### Finding a crystal with a chosen minimum direct gap among crystals that contain silicon

Which of these 12 crystals that contain silicon has a minimum direct gap of 1.56 eV, within 0.10 eV? I calculate the minimum direct gap one candidate at a time, with LDA in GPAW. From previous calculations, the candidates have the following mean nearest-neighbour distances:

| candidate | structure | mean nearest-neighbour distance (Å) |
|---|---|---|
| ZnSiN2 | R-3m | 1.9712 |
| HfSiGeSnO8 | P-1 | 1.8545 |
| SiGe3 | R3m | 2.3984 |
| ScAuSi | half-Heusler | 2.6293 |
| ZrSiC2 | P6_3mc | 1.9574 |
| SiSe2 | P2_1/c | 2.2748 |
| Os4Si3Ge | R3 | 2.3765 |
| LuTaSi2O8 | I-4m2 | 1.7094 |
| SiSe2 | P3_221 | 2.2901 |
| ZnCu2SiTe4 | I-42m | 2.5154 |
| SiGeSn2O8 | C2/m | 1.8504 |
| SiSeS | P3m1 | 2.3589 |

For crystals that contain silicon, I know from earlier results that the minimum direct gap is mostly smaller when the mean nearest-neighbour distance is larger. I pick candidates accordingly.

The first calculation, for SiGe3, gives 0.37 eV. Too low a result was obtained, and the next candidate, ZnSiN2, was picked for its smaller mean nearest-neighbour distance of 1.9712 Å. Its result is 2.84 eV. Linear estimate: the target lies near a mean nearest-neighbour distance of 2.1926 Å. The closest remaining candidate is SiSe2 (P2_1/c) (2.2748 Å), which gives 1.99 eV. A straight line through the last two results puts the target at a mean nearest-neighbour distance of about 2.4284 Å. Of those left, Os4Si3Ge comes nearest, at 2.3765 Å. It gives 0.51 eV. The last two results, joined by a straight line, point to a mean nearest-neighbour distance of about 2.3043 Å. I pick SiSe2 (P3_221), at 2.2901 Å, and get 1.49 eV. That is the crystal sought. I needed five runs to find it.